## On the choice of biaxial strain in the (001) plane that gives BAs (zinc blende) a desired volume per atom

Calculations with SevenNet-l3i5 in SevenNet 0.13.0 are used to determine the biaxial strain in the (001) plane at which BAs (zinc blende) attains a volume per atom of 13.928 Å³, to within 0.010 Å³. The calculations, however, can be carried out only at the settings -0.5, 0, +0.5 and +1 %, and the answer must therefore be sought among these values.

At 0 %, the starting point, the result is 13.998 Å³. It is known that stretching a crystal usually gives it more volume. With the current value too high, this fixes the side on which the search must continue, and the run with −0.5 % returned 13.929 Å³. With this value inside the tolerance, the search comes to an end.